Finding the strain along [001] under uniaxial stress that gives ThGa4Co (Cmcm) a chosen mean nearest-neighbour distance

Here the strain along [001] under uniaxial stress serves as the setting to be tuned. The goal is a mean nearest-neighbour distance of 2.526 Å for ThGa4Co (Cmcm), within 0.001 Å, as calculated with PBEsol in the unnamed plane-wave code. The calculations are available only at the following settings: -4.5, -3, -1.5 and 0 %.

The first run, at 0 %, gives 2.542 Å.

It is known that stretching a crystal usually moves its atoms apart. With the current value too high, this fixes the side on which the next setting lies. The run at -3 % gave 2.526 Å. This value is within the tolerance. The search ends after two runs.